**The volume per atom across crystals that contain selenium and a match to the target**

Here is how I searched 11 crystals that contain selenium for a volume per atom of 29.4 Å³, to within 0.4 Å³. Each candidate was calculated separately with PET-OMAD-S in UPET 0.3.1.

For guidance I used the known mean atomic mass of each candidate, given in this table.

| candidate | mean atomic mass (u) |
|---|---|
| Sn4TeSeS6 (R3m) | 72.81 |
| Zn3SeS2 (I-4m2) | 56.54 |
| Mg3SeS2 (Cmcm) | 36.00 |
| Li2Cu2TeSe (P4mm) | 57.92 |
| Mg2Hg2SeS3 (P3m1) | 78.12 |
| GaTlSeS (Fmmm) | 96.28 |
| CsScSe2 (R-3m) | 83.95 |
| ZnSe (rock salt) | 72.18 |
| Ge2BiSb3Te4Se4 (Cm) | 110.41 |
| Zr8Te3SeN8 (Imm2) | 65.18 |
| MgZn2TeSe2 (P3m1) | 73.43 |

Among crystals that contain selenium, a higher mean atomic mass has mostly gone with a larger volume per atom in earlier results. I let that steer which candidate to try. I started with CsScSe2, whose volume per atom came out at 28.0 Å³. Too low. Next I took GaTlSeS, whose mean atomic mass is higher (96.28 u), and got 24.2 Å³. With GaTlSeS I ended up further from the target, which the rule of thumb didn't predict. Other factors besides mean atomic mass must matter. I kept going. As the last result was too low, the search moved to a higher mean atomic mass and took Ge2BiSb3Te4Se4 (110.41 u), giving 29.1 Å³. So this one fits, and I did not need to look further.